Out of 12 crystals that contain molybdenum, one with a formation energy of -0.5050 eV/atom is sought, within 0.0400 eV/atom. Each candidate is calculated in turn with PBE+D3(BJ) in the unnamed code.

Previous calculations provide the mean nearest-neighbour distance for all candidates:

```
candidate   structure  mean nearest-neighbour distance (Å)
WMoTeS3          P3m1                                2.461
TaMoTeS3         P3m1                                2.488
TaMo3Se2S6       Imm2                                2.431
NbMoSe2S2          Cm                                2.459
NbMoSeS3         P3m1                                2.455
NbMoTe2Se2      P-6m2                                2.667
V2Mo2O11         R-3m                                1.774
ZrMoS4          P-6m2                                2.485
MoS2              R3m                                2.400
TaMoN2Cl2       P-6m2                                2.300
MoPI           P6_3mc                                2.548
Mo2TeSe3        P-3m1                                2.561
```

For crystals that contain molybdenum, earlier results show that the formation energy is mostly higher where the mean nearest-neighbour distance is larger. This helps in choosing which candidate to try.

The search starts with MoS2, which gives -1.0167 eV/atom. Too low. The search moves to a larger mean nearest-neighbour distance and takes NbMoTe2Se2 (2.667 Å). Its result is -0.4937 eV/atom. This is the crystal the search was aiming for.